## Effect of biaxial strain in the (001) plane on the volume per atom of AlGaIn2O6 (Cm)

The biaxial strain in the (001) plane is varied until the calculated volume per atom of AlGaIn2O6 (Cm) comes within 0.030 Å³ of 11.267 Å³. All runs use PET-OMAD-S in UPET 0.3.1. Results may be obtained at -1.6, -0.8, 0, +0.8 and +1.6 %, but not at intermediate or other settings.

A first calculation at 0 % gives a value of 11.405 Å³. At this stage the result was too high. It is known that stretching a crystal usually gives it more volume. Accordingly, the search moved to -0.8 %, where the calculated value was 11.258 Å³. As this is within the tolerance of the target value, no further runs were made. The search required two runs.